For ZrTiN2 (P4/mmm), I look for the pressure that brings the volume per atom to 10.89 Å³, with a tolerance of 0.01 Å³. Each run is an r2SCAN calculation in VASP. The settings at which I am able to carry out runs are 0, 1.5, 3 and 6 GPa.

I begin at 0 GPa, which gives 10.96 Å³. My result is too high at this point. Since pressure lowers the volume per atom, the next setting should be 3 GPa. It gives 10.84 Å³. The linear estimate from the last two runs puts the target at about 1.7 GPa. The nearest setting I can use is 1.5 GPa, and there I get 10.89 Å³. This is within the tolerance, so the search ends here.